The question is which of these 10 crystals that contain carbon has a Grüneisen parameter of 0.883, within 0.040. The Grüneisen parameter is calculated with PBEsol in VASP 6.6.1, one candidate at a time. The table lists the bulk modulus for each candidate, as obtained in earlier calculations.

```
candidate  structure  bulk modulus (GPa)
Zr3TaC4        Pm-3m                 263
CaMg2C3N6       C2/m                  93
Hf3TiC4        Pm-3m                 254
ZrTaCN        P4/mmm                 297
Ta2C       CdI2 type                 274
Ti2NbCN2        I4mm                 297
VC         rock salt                 329
Zr2TaC3       I4/mmm                 269
Ge5C3          P-43m                 135
Ge2C        I4_1/amd                 118
```

Among crystals that contain carbon, a higher bulk modulus has mostly gone with a larger Grüneisen parameter in earlier results, so the next candidate is chosen accordingly. I started with Ti2NbCN2 and got a Grüneisen parameter of 1.745. To bring the value down, the next candidate has a lower bulk modulus: Ge5C3 (135 GPa). The result is 0.911. That result is within the tolerance of the target, so this is the crystal the search was after.